We look for a crystal with an effective hole mass of 2.742 mₑ, give or take 0.080 mₑ, among 13 crystals that contain sulfur. Each candidate is calculated in turn with PBEsol in VASP.

We start from results that are already available. Earlier calculations give the following values of band gap for the candidates.

```
candidate	structure	band gap (eV)
CrAgS2	R-3m	0.61
ZnCdHgS3	Imm2	0.60
SrAgSCl	P4/nmm	1.25
BaCaW2S8	I-4	1.10
BaLa3As3S	P-6m2	0.74
Mg2Zn2Te2SeS	Pm	1.09
Cd3TeSeS	Imm2	0.44
CdS	P3m1	1.02
MgZn4SeS4	R3m	1.62
MgZn5Te3S3	P3m1	0.43
NbAg3Te3S	R3m	0.90
CsK3S6	Cm	1.32
MgAg2SiS4	P1	1.26
```

In crystals that contain sulfur, as earlier results show, the effective hole mass is mostly larger when the band gap is larger. This served as our guide in the search.

We start with MgZn5Te3S3, which gives 0.248 mₑ. The result is below the target. We therefore pick CsK3S6, whose band gap is larger at 1.32 eV, and obtain 2.689 mₑ. This is within the tolerance of the target value, so this crystal is the one we wanted and no further candidates need to be checked.